The aim is the biaxial strain in the (100) plane giving BaZr2PbO6 (Amm2) a volume per atom of 13.67 Å³, within 0.03 Å³, found by PET-OMAD-S+D3(BJ) calculations in UPET. The computed data cover only the settings -3, -2, -1 and 0 %.

The search starts at 0 %, with 14.26 Å³. With the current value too high, the search moves to -1 %, because stretching a crystal usually gives it more volume. This setting gives 14.05 Å³.

By a straight line through the two latest runs, the target lies at about -2.8 %, so -3 % is next, giving 13.65 Å³. The target of 13.67 Å³ is thus met within the tolerance.